### Candidates from crystals that contain zinc for a required effective electron mass

Aim: among 9 crystals that contain zinc, find one with an effective electron mass of 0.25 mₑ (tolerance 0.01 mₑ). Each candidate is calculated in turn with PBE, using Quantum ESPRESSO. Table of band gaps for the candidates, taken from earlier calculations:

```
candidate,structure,band gap (eV)
MgZn2CdTe4,P3m1,0.99
Mg2Zn3CdO6,Pm,1.24
Cs2ZnCdBr3Cl3,P3m1,3.28
Mg2ZnCdO4,P4mm,0.42
Zn5CdO6,Cm,0.45
Mg2ZnCdO4,Pm,1.25
Zn3AlGa2Tl3O12,Cm,0.53
Zn3As2O8,C2/c,2.36
MgZn2Cd3O6,Cm,0.37
```

Earlier results for crystals that contain zinc show that those with a larger band gap mostly have a larger effective electron mass. Used this to choose the next candidate.

For Zn3As2O8, taken first, the calculated effective electron mass is 0.36 mₑ.

That is above the target. Moved to a smaller band gap with Mg2ZnCdO4 (Pm), at 1.25 eV. Result: 0.25 mₑ.

This is the crystal sought (target 0.25 mₑ). Search stopped after two runs.